The task: find, among 11 crystals that contain cobalt, a crystal whose Debye temperature comes within 5.00 K of 505.39 K. UPET computes one candidate after the other with PET-OMat-S. Earlier calculations already give the volume per atom of each candidate, listed below.

| candidate | structure | volume per atom (Å³) |
|---|---|---|
| TiCo6Si3Sn3 | P3m1 | 13.93 |
| CoNiPd2 | Pmmm | 13.21 |
| VCo3NiMo | C2 | 11.76 |
| CrCoTe4 | P2_1/c | 22.24 |
| Co2Rh | CdI2 type | 12.20 |
| CoPt2RuSi4 | Pm | 14.05 |
| Al6CoRh2Ru3 | Cmmm | 13.26 |
| Co2Ni9Pt | P4/mmm | 11.25 |
| CoIr2Ru | Cm | 13.51 |
| AlCo6P4 | P-6m2 | 11.22 |
| Co2NiRuSi8 | C2/m | 13.60 |

Earlier results for crystals that contain cobalt show that those with a larger volume per atom mostly have a lower Debye temperature. This trend guides the choice of candidates.

We begin with CoIr2Ru, which gives 384.32 K. To raise the value, we try AlCo6P4, with a volume per atom of 11.22 Å³, which is smaller. It returns 506.73 K. This is the crystal the search is after, found after two runs.